Finding a target formation energy among crystals that contain aluminium

Using LDA in Quantum ESPRESSO, we calculate the formation energy of candidates from a set of 12 crystals that contain aluminium, one at a time, until one lies within 0.0300 eV/atom of -0.3989 eV/atom. For each candidate, the mean nearest-neighbour distance is known from previous calculations:

| candidate | structure | mean nearest-neighbour distance (Å) |
|---|---|---|
| KZn2Al2 | I4/mmm | 2.715 |
| AlGa6InAs6P2 | Cm | 2.399 |
| AlCuGe | half-Heusler | 2.498 |
| AlRu | WC type | 2.526 |
| Al3Ni5 | Cmmm | 2.402 |
| Al6CuRu | P-6m2 | 2.468 |
| AlAg | R-3m | 2.736 |
| AlP | rock salt | 2.500 |
| Al6AsP2N3 | P31m | 2.019 |
| YAl4Ni3 | Im-3m | 2.646 |
| Al3Pt2 | P-3m1 | 2.496 |
| AlCo2Pb2 | P-3m1 | 2.510 |

We can use a trend from earlier results here. For crystals that contain aluminium, those with a larger mean nearest-neighbour distance mostly also have a higher formation energy.

1. The first candidate is Al6AsP2N3, and its formation energy comes out as -0.7617 eV/atom.
2. That is too low, so we move to a crystal with a larger mean nearest-neighbour distance: Al3Ni5, at 2.402 Å. It gives -0.5930 eV/atom.
3. We are below the target. The next crystal, AlP, has a larger mean nearest-neighbour distance (2.500 Å) and gives -0.3898 eV/atom.

This crystal meets the target of -0.3989 eV/atom within the tolerance, so we stop after three runs.